Crystals of space group R-3m that contain chlorine: looking for a chosen mean nearest-neighbour distance

This search covers 14 crystals of space group R-3m that contain chlorine. The goal is a mean nearest-neighbour distance of 2.6173 Å within 0.0300 Å, and we calculate candidates one at a time using PET-OMat-S in UPET.

The following table gives the known mean atomic mass of each candidate.

| candidate | mean atomic mass (u) |
|---|---|
| Cs4NbBiCl12 | 69.94 |
| SnPbCl4 | 77.95 |
| CsLaCl4 | 68.94 |
| Na2Ti3Cl8 | 36.40 |
| GdTaP2Cl2 | 78.51 |
| Ca2NCl | 32.40 |
| Rb2K2PCl | 52.59 |
| Sr2NCl | 56.17 |
| Sr10As5Br4Cl | 80.29 |
| Rb2Na2PCl | 47.22 |
| GePbCl4 | 70.27 |
| Li4NCl | 12.87 |
| Al2PCl | 30.10 |
| Cs2Rb2PCl | 83.86 |

Past results for crystals of space group R-3m that contain chlorine point the way: a higher mean atomic mass has mostly come with a larger mean nearest-neighbour distance, and the choice follows from that.

1. The search begins with Rb2Na2PCl. Its mean nearest-neighbour distance is 2.9682 Å.
2. The value lies above the target, and Al2PCl, whose mean atomic mass of 30.10 u is lower, is tried next. The result is 2.6229 Å.

That fits the target of 2.6173 Å, so this crystal is the answer.